## Biaxial strain in the (001) plane required for a target volume per atom of ZrHfSiGeO8 (I-4m2)

The biaxial strain in the (001) plane is sought at which ZrHfSiGeO8 (I-4m2) has a volume per atom of 11.279 Å³ within 0.030 Å³. Each run is a PET-MAD-S 1.6 calculation in UPET 0.3.1. Calculations are available only at 0, +1.2, +2.4 and +3.6 %.

Starting at +3.6 % gives 11.884 Å³.

With the value too high and given that stretching a crystal usually gives it more volume, the next run uses +1.2 %. It gives 11.485 Å³.

A straight line through the last two runs reaches the target at about 0.0 %. The nearest available setting, 0 %, gives 11.293 Å³.

This meets the target within the tolerance, and no further runs are needed.